Below, 12 crystals of space group Cmmm are examined one at a time until one has a Fermi velocity within 0.3 ×10⁵ m/s of 11.6 ×10⁵ m/s. Each Fermi velocity is calculated with PBE in Quantum ESPRESSO.

Earlier calculations provide the volume per atom for all candidates. They are collected here.

```
candidate  volume per atom (Å³)
ZrVSi2                   15.449
VMoSi2                   13.781
Al3In                    19.344
TiVSi2                   13.803
MgAg3                    18.150
CoNi2Ru                  11.805
HfVSi2                   15.274
AlIn                     22.227
HfSi                     17.751
VW                       14.795
Al3Ag                    16.834
MgCu3                    13.450
```

The choice is guided by what earlier results show for crystals of space group Cmmm: where the volume per atom is larger, the Fermi velocity is mostly higher as well.

Starting with AlIn, we obtain 14.5 ×10⁵ m/s. The value is too high, which points to a smaller volume per atom. The next choice, Al3In at 19.344 Å³, yields 11.5 ×10⁵ m/s. That matches the target of 11.6 ×10⁵ m/s, so this crystal is the one sought.